The aim of this experiment is to find the biaxial strain in the (010) plane at which VWO4 (Cmmm) has a mean nearest-neighbour distance of 1.961 Å, with a tolerance of 0.001 Å. The runs use PBE in VASP 6.6.1. We can perform runs at -1, -0.5, 0, +0.5 and +1 %, but at no other settings.

We begin at 0 %, which yields 1.967 Å. The value so far is too high. Since stretching a crystal usually moves its atoms apart, the next run moves to -1 %, which gives 1.956 Å.

The last two runs, joined by a straight line, point to roughly -0.55 %. The closest setting that can be used is -0.5 %, and it yields 1.961 Å. The deviation from the target is now within the tolerance. The search therefore ends after three runs.